I looked for the biaxial strain in the (001) plane at which Si3N4 (I-43d) has a band gap of 3.956 eV, within 0.010 eV. The runs used AM05 in ABINIT. Before these runs, the structures were relaxed with a different method, PBE. Keep in mind that the settings are limited to 0, +1, +2 and +3 %.

I began with a run at +3 %. It came out at 3.678 eV. My first run was at an end of the range. The value came out too low. That leaves settings on one side only, so I moved to +1 %. It gives 3.871 eV. From the last two runs, a linear estimate gives roughly +0.1 %. So I ran 0 %, the nearest setting. That gave 3.952 eV. This lies within the tolerance of the target. The search took three runs.